At what biaxial strain in the (0001) plane does HfCo6Ge6 (P6/mmm) have a strain normal to the plane of 0.6 %, within 0.1 %? This is determined by calculation, using PBEsol in VASP 6.6.1. Calculations can only be run at the following settings: -2.4, -1.2, +1.2 and +2.4 %.

A first calculation at +1.2 % yields -0.6 %.

It is known that a crystal that is stretched in a plane usually gets thinner across it. As the present value is too low, the next run uses -1.2 %, which returns 0.6 %.

-1.2 % gives 0.6 %, which satisfies the target. In total, two runs were needed.